Our goal: tune the biaxial strain in the (0001) plane until the density of Si9Ge (R3m) comes to 2.637 g/cm³, to within 0.005 g/cm³. Each run is a PBE calculation done in VASP. The list of possible settings is short: -2.25, -1.5, -0.75 and 0 %. Nothing outside that list can be run.

The first run is at 0 %, and it gives 2.608 g/cm³. The value so far is too low. We know that stretching a crystal usually lowers its density, so the next setting should be on the side this points to. That is -0.75 %, and it gives 2.639 g/cm³. This result is close enough to the target of 2.637 g/cm³, which ends the search. Interpolating between the runs, the value of exactly 2.637 g/cm³ would sit at about -0.702 %.